# Search among crystals of the Cu3Au type that contain platinum for a given maximum zone-centre phonon frequency without LO shift

Which of 9 crystals of the Cu3Au type that contain platinum has a maximum zone-centre phonon frequency without LO shift within 2.00 cm⁻¹ of 182.79 cm⁻¹? Candidates are calculated one by one with LDA in the unnamed code.

The following values of the volume per atom come from earlier calculations on the candidates.

| candidate | volume per atom (Å³) |
|---|---|
| CrPt3 | 14.075 |
| FePt3 | 14.003 |
| AlPt3 | 14.256 |
| ThPt3 | 17.916 |
| TaPt3 | 15.145 |
| TiPt3 | 14.525 |
| NbPt3 | 15.147 |
| GaPt3 | 14.421 |
| NiPt3 | 13.691 |

The candidates are crystals of the Cu3Au type that contain platinum. For such crystals of the Cu3Au type that contain platinum, earlier results link a larger volume per atom with a lower maximum zone-centre phonon frequency without LO shift in most cases. The choice relies on this link.

1. FePt3 is calculated first and gives 200.80 cm⁻¹.
2. The value exceeds the target, so the search moves to a larger volume per atom. TaPt3, at 15.145 Å³, gives 165.56 cm⁻¹.
3. On a linear estimate, the target corresponds to a volume per atom of about 14.587 Å³. Among the candidates not yet tried, TiPt3 is closest with 14.525 Å³. Its result is 182.14 cm⁻¹.

The value falls inside the tolerance. This is the crystal the search was for.